Target: a density of 5.8 g/cm³ ± 0.1 g/cm³, among 8 crystals that contain zinc. Each density is calculated individually with PBEsol+D3(BJ) in GPAW 26.7.0. For all candidates, the mean atomic mass is known in advance:

```
candidate    structure  mean atomic mass (u)
ZnCd3Te4         P-43m                114.13
ZnPbAsP           P3m1                 94.62
ZnCdSe2           P3m1                 83.93
ZnSe       zinc blende                 72.18
Zn3BeSe4          P3m1                 65.13
Li2ZnGeO4         C2/m                 26.99
Zn3BeS4           P3m1                 41.67
Zn3BeTe4          P3m1                 89.44
```

The choice of candidate follows a trend seen in earlier results for crystals that contain zinc: a higher mean atomic mass mostly comes with a higher density. First, Li2ZnGeO4 is calculated, giving a density of 5.1 g/cm³. The value falls short. Zn3BeS4, with a higher mean atomic mass of 41.67 u, is tried next and gives 4.0 g/cm³. The result for Zn3BeS4 moved away from the target, against the rule of thumb, so the mean atomic mass is not all that counts. Since the value is too low, we choose ZnPbAsP, whose mean atomic mass is higher at 94.62 u. The result is 6.6 g/cm³. Joining the last two results by a straight line gives a mean atomic mass of about 78.33 u. ZnCdSe2, with 83.93 u, is nearest among those left and yields 5.7 g/cm³. This crystal matches the target of 5.8 g/cm³, and the search ends after four runs.